### Search over strain along [001] under uniaxial stress for the minimum direct gap of BaSn2PbO6 (P4/mmm)

Target: a minimum direct gap of 2.668 eV for BaSn2PbO6 (P4/mmm), within 0.007 eV. Setting varied: strain along [001] under uniaxial stress. Method: r2SCAN in VASP 6.6.1. The data set covers -0.5, 0, +0.5 and +1 % and no other settings.

The search begins at +1 %, with a result of 2.525 eV. At the end setting of the first run, the value was too low. So the search can only move one way. +0.5 % comes next, with a result of 2.573 eV.

The last two runs give a linear estimate of about -0.49 %. The next run is at -0.5 %, the nearest available setting. It gives 2.670 eV. This matches the target of 2.668 eV within the tolerance. The search stops after three runs.